**Crystals of space group C2/m: search by minimum direct gap**

Target: a minimum direct gap of 0.884 eV ± 0.100 eV, among 13 crystals of space group C2/m. Each minimum direct gap is calculated individually with PBE+D3(BJ) in GPAW. Known values of formation energy from earlier calculations are collected here for all candidates.

| candidate | formation energy (eV/atom) |
|---|---|
| AsPTe3 | 0.04 |
| WTeS | -0.51 |
| GaCuBr4 | -0.75 |
| AsPSe3 | -0.07 |
| LiBiCl4 | -1.37 |
| HfSn3S8 | -0.81 |
| AlCuI4 | -0.68 |
| TaSbF8 | -2.62 |
| Mo2SeS3 | -0.93 |
| ZrPtS4 | -0.97 |
| AgBiCl4 | -0.88 |
| NaInCl4 | -1.49 |
| MoTeSe | -0.47 |

Earlier results for crystals of space group C2/m show that those with a higher formation energy mostly have a smaller minimum direct gap. This guides the choice of the next candidate. The first candidate is NaInCl4, with a minimum direct gap of 3.227 eV. Too high. The next candidate, AsPTe3, has a higher formation energy of 0.04 eV/atom and gives 0.271 eV. A straight line through the last two results puts the target at a formation energy of about -0.28 eV/atom. Of the remaining candidates, MoTeSe comes nearest (-0.47 eV/atom) and gives 0.928 eV. With this result, the sought crystal is found and the search is complete.